This search concerns Co7Pd6Pt (P4/mmm). We want its mean nearest-neighbour distance to come to 2.6401 Å, within 0.0030 Å, by choosing the pressure. Each setting is calculated with MACE-MPA-0 in MACE 0.3.16. The runs are limited to 0, 4, 8, 12 and 16 GPa.

We start at 0 GPa. The result is 2.6572 Å. The last result was too high. The next step follows from the fact that pressure usually brings the atoms closer together. We therefore try 8 GPa. The run gives 2.6239 Å.

A linear estimate from the last two runs points to about 4.1 GPa. We take the nearest setting, 4 GPa. The result is 2.6393 Å. This result matches 2.6401 Å within the tolerance. So the search is complete.